I sought the biaxial strain in the (001) plane at which the density of NaCuS (P4/nmm) reaches 4.121 g/cm³ within 0.007 g/cm³, using LDA calculations in SIESTA 5.4.2. Calculations can be carried out only at the following settings: 0, +1, +2 and +3 %.

My first run used 0 % and gave a value of 4.171 g/cm³.

The value obtained so far was too high. Since stretching a crystal usually lowers its density, I chose +2 % as the next setting, which gave 4.076 g/cm³.

The last two runs, joined by a straight line, point to about +1.1 %. At +1 %, the closest available setting, I obtained 4.122 g/cm³.

This is close enough to 4.121 g/cm³ to fall within the tolerance, so no further runs were needed.